### Search over share of Te replaced by S for a target mean nearest-neighbour distance in Bi2Sb2Te3Se3 (Cm)

Sought here is the share of Te replaced by S at which Bi2Sb2Te3Se3 (Cm) attains a mean nearest-neighbour distance of 2.803 Å, within 0.005 Å, as calculated with PBE+D3(BJ) in VASP. At present, runs can be set up at 0, 16.7, 66.7, 83.3 and 100 % only.

The search begins at 16.7 %, which gives 2.930 Å. Since the value is too high and the direction is not yet known, a second run follows at 83.3 %, giving 2.791 Å. At 66.7 %, between 16.7 % and 83.3 %, where the target is bracketed, the value is 2.803 Å. This meets the target: at 66.7 %, the value is 2.803 Å, after three runs in total.